### Search for a target transverse speed of sound among crystals that contain tungsten

We search 14 crystals that contain tungsten for a transverse speed of sound of 2.41 km/s, allowing a tolerance of 0.08 km/s. Each candidate is treated individually with the unnamed code at the r2SCAN level. The following table gives the known mean atomic mass for all candidates.

\begin{tabular}{lr}
\hline
candidate & mean atomic mass (u) \\
\hline
HfAl2W3C2 (P3m1) & 101 \\
WMo3N4 (P-6m2) & 66 \\
WMoC (I4\_1md) & 97 \\
Ta2WN3 (P-6) & 98 \\
Ta3Al2W3 (R32) & 144 \\
WMoC (I-4m2) & 97 \\
Ta2CuW (P4/mmm) & 152 \\
PtWGe2 (Heusler) & 131 \\
CaWO4 (I4\_1/amd) & 48 \\
NbAl6W (Cmmm) & 55 \\
W5Mo4 (P-3m1) & 145 \\
TaWMo2 (F-43m) & 139 \\
TiTaRuW (F-43m) & 128 \\
NbW3 (P4/mmm) & 161 \\
\hline
\end{tabular}

The choice of the next candidate is informed by earlier results for crystals that contain tungsten, in which the transverse speed of sound tends to be lower where the mean atomic mass is higher. The initial candidate, NbAl6W, returns a transverse speed of sound of 4.15 km/s. This result is too high, so a crystal with a higher mean atomic mass is chosen next: PtWGe2, with a mean atomic mass of 131 u. It gives 2.20 km/s. From a straight line through the last two results, a mean atomic mass of about 123 u is expected to meet the target. The remaining candidate nearest to this is TiTaRuW, at 128 u, giving 2.39 km/s. This identifies the crystal sought, and no further candidates need to be examined.